The aim is to find the biaxial strain in the (001) plane that gives AlNiF5 (Immm) a mean nearest-neighbour distance of 1.8154 Å, to within 0.0010 Å. We run calculations with CHGNet 0.3.0 in the chgnet package to find it. Only the following settings are possible for the runs: -1.6, -0.8, 0, +0.8 and +1.6 %.

We start at 0 %. The result is 1.8273 Å. The value so far is too high. We know that stretching a crystal usually moves its atoms apart. So the next run used −1.6 %. It gave 1.8161 Å. This is within the tolerance, and the search is finished.